## Search for the share of Bi replaced by As that sets the volume per atom of AlGaBiSb (R3m)

This section searches for the share of Bi replaced by As that gives AlGaBiSb (R3m) a volume per atom of 31.71 Å³, with a tolerance of 0.30 Å³. All runs use PBE, as implemented in VASP 6.6.1. Calculations are available only at 0, 33.3, 66.7 and 100 %.

We start at 66.7 %, which gives 28.19 Å³. Being below the target, this result alone does not show which way to move. A run at 0 % gives 31.71 Å³. The target is reached at 0 %, where the value is 31.71 Å³. In total, two runs were made.